## Selecting a crystal by effective electron mass from among crystals of space group P4/mmm

Target: an effective electron mass of 0.38 mₑ, within 0.01 mₑ, among 12 crystals of space group P4/mmm. Candidates are calculated sequentially with LDA in SIESTA.

The candidates and their minimum direct gap, as found in earlier calculations, are as follows.

```
candidate,minimum direct gap (eV)
BaHfAl2O6,2.49
NaTlI2,2.16
InTlI2,1.25
Li2TaNbO6,1.93
NaLiBr2,4.54
Li5AlTeN2,0.51
HfSnPb2O6,2.40
Li5InTeN2,0.97
Li5GaTeN2,0.53
SrCaSn2O6,2.26
NaLiCl2,5.65
CaHfAl2O6,2.89
```

In earlier results for crystals of space group P4/mmm, crystals whose minimum direct gap is larger mostly have an effective electron mass that is larger as well. This trend steers the search.

1. We begin with InTlI2, which gives 0.26 mₑ.
2. The result lies below the target. We therefore move to a larger minimum direct gap and try CaHfAl2O6 (2.89 eV), which gives 0.53 mₑ.
3. Drawing a straight line through the two most recent results points to a minimum direct gap near 1.98 eV. We therefore try Li2TaNbO6 (1.93 eV) and obtain 0.38 mₑ.

With this result inside the tolerance, the crystal sought has been found.